# Locating a chosen density among crystals that contain oxygen

The task is to find, among 11 crystals that contain oxygen, one whose density is 5.5 g/cm³ within 0.1 g/cm³. Candidates are calculated one by one with rSCAN, using GPAW 26.7.0. As a guide, the known mean atomic mass of each candidate is collected in the table that follows.

```
candidate          mean atomic mass (u)
CuO (zinc blende)                 39.77
HfGeO4 (Cmmm)                     52.52
CdO (zinc blende)                 64.20
TiO2 (P4_2/mnm)                   26.62
ZnO (CsCl type)                   40.69
IrWMoO9 (P4mm)                    51.33
YGaO3 (P6_3/mmc)                  41.33
LaScTaNbO8 (I-4)                  48.81
SnO2 (fluorite)                   50.24
Ba2ZrTiO6 (P4mm)                  50.97
Ag2O (Pn-3m)                      77.25
```

For crystals that contain oxygen, earlier results link a higher mean atomic mass to a higher density in most cases. The choice of the next candidate follows this rule.

The search starts with Ba2ZrTiO6. Its density is 6.1 g/cm³. With the last value too high, YGaO3 is taken next, as its mean atomic mass (41.33 u) is lower. The calculation yields 5.5 g/cm³. Since this falls within the tolerance, the search is complete and this crystal is the answer.